**Which biaxial strain in the (001) plane gives TiO2 (I4_1/amd) the wanted static permittivity**

For TiO2 (I4_1/amd), the biaxial strain in the (001) plane is changed until the static permittivity comes to 115.8, within 4.0. Method: PBE. Program: the unnamed code. Runs are available only at -3, -1.5, 0 and +1.5 %.

At 0 %, the first run gives 63.1. The result is too low. One point does not give a direction. So the next run is at +1.5 %, giving 117.6. This is within the tolerance. The search ends.